The strain normal to the plane of ZnCd2HgS4 (Pm) as a function of biaxial strain in the (001) plane

At what biaxial strain in the (001) plane would the strain normal to the plane of ZnCd2HgS4 (Pm) reach 1.5 %, within 0.3 %? Calculations with PBEsol in VASP were used to find out. Only a fixed set of settings was available for the simulations: -3, -1.5, +1.5 and +3 %.

A first calculation at +1.5 % yielded −1.6 %. The value so far was too low. Since a crystal that is stretched in a plane usually gets thinner across it, the next run used −3 %, which gave 3.3 %. Fitting a straight line to the last two runs gave an estimate of about −1.3 %. The closest available setting was −1.5 %, and it yielded 1.6 %. The search stopped at −1.5 %, where the value of 1.6 % met the target. It had taken three runs.